Calculations with PBEsol in Quantum ESPRESSO 7.5 are used to find out which strain along [110] under uniaxial stress brings the uniaxial stress of InP (zinc blende) to −2.3 GPa, to within 0.2 GPa. Calculations can only be carried out at the following settings: -2.4, -1.2, +1.2 and +2.4 %.

The first run, at −1.2 %, gives −1.1 GPa. Because more stretching needs more tensile stress, and the value at this point is too high, it makes sense to move to −2.4 %. This run gave −2.2 GPa. This result is close enough to the target of −2.3 GPa, and the search stops after two runs.